Search among crystals that contain arsenic for a set Debye temperature

This memo tracks a search over 12 crystals that contain arsenic. Target Debye temperature: 258 K, within 6 K. Runs use PBEsol in VASP 6.6.1, one crystal at a time.

Earlier runs already give the volume per atom for all candidates. See the table.

```
candidate,structure,volume per atom (Å³)
Ga3AsP2,I-4m2,20.9
Ga4InAs5,I-4m2,23.7
InAs,Pa-3,25.6
Al5SbAs2P2,Imm2,23.0
AlGa2SbAs2,Pmn2_1,24.6
ZrAs,rock salt,19.8
KSr2AsI2,P-6m2,37.0
Al4As3P,I-42m,22.3
Al4SbAs2P,Cm,23.7
SrSn2As2,R-3m,27.1
Al4SbAs3,P3m1,24.4
MgSiAs2,Pna2_1,23.5
```

The choice follows a trend seen in earlier results. For crystals that contain arsenic, those with a larger volume per atom mostly have a lower Debye temperature.

Ga3AsP2 is calculated first and gives 395 K.

Too high. Next is a crystal with a larger volume per atom: SrSn2As2, at 27.1 Å³. It gives 255 K.

This is the crystal that was looked for. The search ends after two runs.